We look for the pressure at which TaSbO5 (Cmmm) has a lattice parameter c of 7.444 Å. A result within 0.008 Å of this counts as a match. All runs use PBEsol in SIESTA. The settings available to us are limited to 0, 5, 10 and 20 GPa, so the search has to stay within these values.

We begin at 0 GPa. This first run gives 7.506 Å. Let us use what we know from physics. The current value is too high, and pressure usually shortens the lattice parameters. That points us toward 10 GPa, and the calculation gives 7.447 Å. That result lies within the tolerance, and we can stop here. The search took two runs.